### Pressure and the effective electron mass of ZnH6C2 (P2_1/c)

The pressure required for ZnH6C2 (P2_1/c) to have an effective electron mass of 1.005 mₑ, within a tolerance of 0.007 mₑ, is found through a series of rMGGAC calculations in VASP. All structures had been relaxed with HSE06+D3 prior to the calculations reported here. Runs can be carried out at 1, 2, 3 and 4 GPa, and at no other setting.

A first calculation at 4 GPa yields 0.876 mₑ. The value from the first run, made at the end of the available range, is too low. The search accordingly moves to the settings that remain on one side, beginning with 3 GPa, which gives 0.911 mₑ. Following a straight line through the two latest results leads to about 0.3 GPa. The nearest setting, 1 GPa, produces 1.006 mₑ. This is within the tolerance, and the search ends after three runs.